Our goal is a density of 9.58 g/cm³ for TiTa2Nb3C6 (Pm), within 0.01 g/cm³, and the setting we can change is the strain along [010] under uniaxial stress. We find it by running PET-OMat-S calculations in UPET. We cannot choose any setting we like here. The only ones we can run are -3.6, -2.4, -1.2 and 0 %.

The first run, at 0 %, gives 9.42 g/cm³. At this point the result is too low. Here a basic fact helps us: stretching a crystal usually lowers its density. Following it, we choose -1.2 % for the next run and obtain 9.47 g/cm³.

The last two runs define a straight line, and that line reaches the target near -3.8 %. The closest setting on offer is -3.6 %. It gives 9.58 g/cm³. We have reached 9.58 g/cm³ within the tolerance, and the search ends here.